Finding the pressure that gives AlGa2AsN4 (P-4m2) a target density

The question is at which pressure the density of AlGa2AsN4 (P-4m2) reaches 4.94 g/cm³, within 0.02 g/cm³. This is answered by calculations with PBE in SIESTA. The available settings are limited to 0, 3, 6, 9 and 12 GPa.

A first calculation was made at 9 GPa, giving 5.14 g/cm³. The value so far is too high. Since pressure raises the density, the next run uses 3 GPa, which gives 4.95 g/cm³. That lies within the tolerance, and no further runs were needed.